The lattice parameter a of TiRu (CsCl type) depends on the share of Ti replaced by Mn. We look for the share of Ti replaced by Mn that gives 3.0628 Å, within 0.0008 Å. For this we run r2SCAN calculations in the unnamed plane-wave code. Only a fixed set of settings is available. These are 0, 6.25, 12.5 and 25 %.

We start at 12.5 %. The result is 3.0609 Å. This value is too low. One run does not show which way to go. So we make a second run at 6.25 %. It gives 3.0649 Å. Here the target of 3.0628 Å lies between two neighbouring settings, 6.25 % and 12.5 %. Neither of their results is within the tolerance. Of the two, 12.5 % comes closest, at 3.0609 Å. Interpolating linearly, the target would be met at about 9.5 %.